Among 11 crystals that contain lead, a crystal with a formation energy of -0.707 eV/atom, within 0.100 eV/atom, is sought. Candidates are calculated one after the other with PBEsol in Quantum ESPRESSO 7.5. For each candidate, the mean nearest-neighbour distance has been determined in earlier calculations. These values are collected in the table below.

| candidate | structure | mean nearest-neighbour distance (Å) |
|---|---|---|
| SrZr2PbO6 | Fm-3m | 2.2391 |
| KPbSb | P4/nmm | 3.2940 |
| VPbSe3 | cubic perovskite | 2.6256 |
| Sc3PbC | Pm-3m | 2.4379 |
| HgPb3Se4 | Pm | 2.8205 |
| Hg3PbF8 | Pm-3m | 2.4248 |
| HfSnPb2O6 | I4/m | 2.1763 |
| Sr6SnPbO2 | Fm-3m | 2.7630 |
| SiPb2C | Cm | 2.2018 |
| AgAuPb8 | C222 | 2.9356 |
| VPb3 | Pm-3n | 3.0469 |

In choosing candidates, use is made of earlier results for crystals that contain lead, in which a higher formation energy was mostly found where the mean nearest-neighbour distance was larger.

A first calculation was made for HgPb3Se4, giving -0.313 eV/atom. Since the result was too high, VPbSe3 was chosen next for its smaller mean nearest-neighbour distance of 2.6256 Å. A value of -0.275 eV/atom was obtained. Contrary to the rule of thumb, VPbSe3 gave a value further from the target, which shows that the mean nearest-neighbour distance does not decide the matter alone. The search was then continued. Since the result was too high, Sc3PbC was chosen next for its smaller mean nearest-neighbour distance of 2.4379 Å. A value of -0.759 eV/atom was obtained. The result matches the target, -0.707 eV/atom, and this crystal is accepted. The search is completed after three runs.